Finding the wanted formation energy among crystals of space group Immm

Which of 15 crystals of space group Immm has a formation energy of -3.47 eV/atom, to within 0.10 eV/atom? I answer it with r2SCAN in VASP, one candidate after another.

From earlier calculations, the candidates have the following values of mean nearest-neighbour distance.

| candidate | mean nearest-neighbour distance (Å) |
|---|---|
| Ta2Nb3C5 | 2.232 |
| Ni3Ru2Si10 | 2.336 |
| VPd2 | 2.683 |
| SnPb4S5 | 2.955 |
| Ge3Se2S | 2.746 |
| BaMg2O3 | 2.149 |
| SrLa3Bi2 | 3.370 |
| Cd5Se4S | 2.800 |
| ZrHf2O6 | 2.181 |
| VPt2 | 2.690 |
| HfNb3O8 | 2.022 |
| ScGa2N3 | 2.111 |
| Zr2HfSiO8 | 1.913 |
| TaNbO5 | 1.931 |
| Sc2Ga2InN5 | 2.168 |

For crystals of space group Immm, earlier results show the mean nearest-neighbour distance and the formation energy mostly rising together. I use this to pick the next candidate.

First comes VPd2. Its formation energy is -0.28 eV/atom. That is too high, so I take a crystal with a smaller mean nearest-neighbour distance next: Zr2HfSiO8, whose mean nearest-neighbour distance is 1.913 Å. It gives -3.45 eV/atom. This lies within the tolerance, so the search ends with this crystal after two runs.